Question: which biaxial strain in the (001) plane gives TiO2 (rutile) a density of 4.064 g/cm³, within 0.010 g/cm³? It is answered by runs with SevenNet-0 in SevenNet 0.13.0. Only the following settings are available: 0, +1.2, +2.4 and +3.6 %.

Starting at 0 %, the result is 4.131 g/cm³. So far the result is too high, and stretching a crystal usually lowers its density. This points to +1.2 % as the next setting. It gives 4.066 g/cm³. Since this lies within the tolerance of the target value, no further runs are needed.